At which pressure does the minimum optical phonon frequency of Cs2SnCl6 (Fm-3m) reach 69.06 cm⁻¹, within 1.00 cm⁻¹? Calculations with PBEsol in VASP answer this. Runs can only be done at 0, 1.5, 3, 4.5 and 6 GPa. Nothing in between is available.

We start at 0 GPa and obtain 46.30 cm⁻¹.

Run 1 was at an end of the available range. The value was too low. The search continues on the one remaining side. Setting 3 GPa gives 61.81 cm⁻¹.

The linear estimate from the last two runs puts the target near 4.4 GPa. We run at 4.5 GPa, the closest setting, and obtain 66.20 cm⁻¹.

Joining the last two results by a straight line gives about 5.5 GPa for the target. At 6 GPa, the nearest setting, the result is 68.95 cm⁻¹.

That is close enough to the target of 69.06 cm⁻¹, so the search stops here after four runs.